### Pressure and the change in volume per atom of GaAlP2 (P3m1)

PBE+D3(BJ) calculations in CP2K 2026.2 locate the pressure that gives GaAlP2 (P3m1) a change in volume per atom of −1.7 %, within 0.1 %. The setup permits calculations at 0.5, 1, 1.5 and 2 GPa and at no other settings.

At 1 GPa, the first run yields −1.1 %. That is too high, and one run does not show which way to go, so the second run uses 0.5 GPa. It gives −0.6 %.

A linear estimate from the last two results points to roughly 1.60 GPa, so the next run goes to 1.5 GPa, the closest available setting, and returns −1.7 %. This lies within the tolerance around the target of −1.7 %, so the search stops after three runs.